Our question: at what shear strain between [001] and [110] does the mean nearest-neighbour distance of SiC (zinc blende) reach 1.8898 Å, within 0.0010 Å? We answer it with PBE calculations in the unnamed code. The available settings are 0, +1.2, +2.4 and +3.6 %. No values in between can be computed here.

The first run is at 0 %. It gives 1.8965 Å.

We started at the extreme setting. The value was too high. So we can only move in one direction, and +1.2 % comes next. It gives 1.8898 Å.

This is within the tolerance, and the search ends. In total we made two runs.